To find a shear modulus of 68.29 GPa within 3.00 GPa among 12 crystals of four elements, we calculated the candidates one at a time with SevenNet-0+D3(BJ) in SevenNet. Earlier calculations give the mean nearest-neighbour distance of each candidate, listed below.

| candidate | mean nearest-neighbour distance (Å) |
|---|---|
| Y4HfGe3O14 (R-3m) | 2.0001 |
| Sc2SiGeO7 (Cm) | 1.7565 |
| Zn5Hg2Te6S (R3m) | 2.6135 |
| Al4TeSe2S (P3m1) | 2.4606 |
| MgZnIn4O8 (F-43m) | 2.0817 |
| LiAgAu2Br8 (P-1) | 2.5249 |
| LiTi2BiO6 (P4/mmm) | 2.0762 |
| Sb2SeSI2 (Pmn2_1) | 2.7697 |
| SrLa2ZrO6 (P2_1/c) | 2.1886 |
| Be2SiSnN4 (Ama2) | 1.7831 |
| Sc2AsPO8 (I-4m2) | 1.7163 |
| GaInCu2O4 (Pmma) | 1.9066 |

For crystals of four elements, earlier results point to a rule: a larger mean nearest-neighbour distance usually means a lower shear modulus. That guides the choice of candidates.

Starting with Zn5Hg2Te6S, we get 10.97 GPa. That is too low, so next comes a crystal with a smaller mean nearest-neighbour distance: Y4HfGe3O14, at 2.0001 Å. It gives 91.52 GPa. Drawing a straight line through the last two points, the target should sit near a mean nearest-neighbour distance of 2.1770 Å. SrLa2ZrO6 is nearest among those left, with 2.1886 Å, and comes out at 45.14 GPa. A straight line through the last two results puts the target at a mean nearest-neighbour distance of about 2.0945 Å. Of the crystals left, MgZnIn4O8 comes nearest (2.0817 Å) and gives 48.42 GPa. Since that is too low, we pick LiTi2BiO6, whose mean nearest-neighbour distance is smaller at 2.0762 Å. Its result is 70.31 GPa. So this is the crystal we were looking for.